Search over share of Y replaced by Hf for a prescribed density of states near the Fermi level of YB2 (P6/mmm)

We sought the share of Y replaced by Hf at which the density of states near the Fermi level of YB2 (P6/mmm) reaches 0.261 states/eV per atom, within 0.010 states/eV per atom, using PBEsol calculations in the unnamed code. Runs are available at 0, 33.3, 66.7 and 100 % and at no other settings.

The initial setting of 100 % results in 0.088 states/eV per atom. Since the first run was made at an extreme setting and the value obtained was too low, the remaining settings all lie on one side. Of these, 33.3 % is the next, and it gives 0.265 states/eV per atom. As this falls within the tolerance, the search stops, having taken two runs in total. Interpolated between the calculated settings, the exact value 0.261 states/eV per atom lies at approximately 34.8 %.